### Pressure and the lattice parameter a of Co3PdPt2O6 (C2/m)

We seek the pressure at which Co3PdPt2O6 (C2/m) has a lattice parameter a of 4.809 Å, within 0.006 Å. The answer comes from PBEsol calculations in VASP. We can compute results at 0, 4, 8 and 16 GPa, and at no other setting.

At 0 GPa, the first run yields 4.869 Å. The value so far is too high. It is known that pressure usually shortens the lattice parameters. The next run therefore used 4 GPa and gave 4.838 Å.

Drawing a straight line through the last two results gives about 7.7 GPa. The run at 8 GPa, the nearest setting, yields 4.809 Å. This is close enough to the target of 4.809 Å. The search stops here.